Which of 11 crystals of space group P-4m2 has a minimum optical phonon frequency of 92.90 cm⁻¹, within 6.00 cm⁻¹? We calculate the minimum optical phonon frequency for one candidate at a time with PET-MAD-S 1.6 in UPET 0.3.1.

The table below summarizes what earlier calculations give for the mean nearest-neighbour distance of each candidate.

| candidate | mean nearest-neighbour distance (Å) |
|---|---|
| SiSn2C | 2.34 |
| MgZnO2 | 1.97 |
| TaSiC2 | 1.96 |
| KNaPbN2 | 2.43 |
| Nb2CuAuSi4 | 2.58 |
| CaZnO2 | 2.06 |
| CdHgS2 | 2.55 |
| Al3Ga3Ag2 | 2.84 |
| Al4Sb3As | 2.61 |
| Ga2SbP | 2.47 |
| MgCu2Se2 | 2.52 |

For crystals of space group P-4m2, a larger mean nearest-neighbour distance has mostly gone along with a lower minimum optical phonon frequency in earlier results. That trend guides which candidate to try. We begin with Ga2SbP, whose minimum optical phonon frequency comes out as 78.44 cm⁻¹. The value falls short, so we move to KNaPbN2, with a smaller mean nearest-neighbour distance of 2.43 Å, and obtain 58.89 cm⁻¹. Against the rule of thumb, the result for KNaPbN2 moved away from the target, so the mean nearest-neighbour distance is clearly not all that counts. The search continues. With the result below the target, we try SiSn2C, whose mean nearest-neighbour distance of 2.34 Å is smaller. Its result is 96.25 cm⁻¹. This candidate meets the target. For SiSn2C we obtain 96.25 cm⁻¹, and the search ends after three runs.